We ask at which strain along [1-100] under uniaxial stress the volume per atom of Zr2Hf3N5 (R-3m) reaches 11.590 Å³, within 0.009 Å³, and answer with PET-OMAD-S calculations in UPET. Runs are available at -2, -1, 0, +1 and +2 % and at no other setting.

Our first run uses 0 % and returns 11.538 Å³. The value so far is too low. Since stretching a crystal usually gives it more volume, the search moves to +2 %, which gives 11.630 Å³.

The linear estimate from the last two runs points to about +1.1 %, so we run at +1 %, the closest available setting. It yields 11.584 Å³. This falls inside the tolerance, and no further run is needed.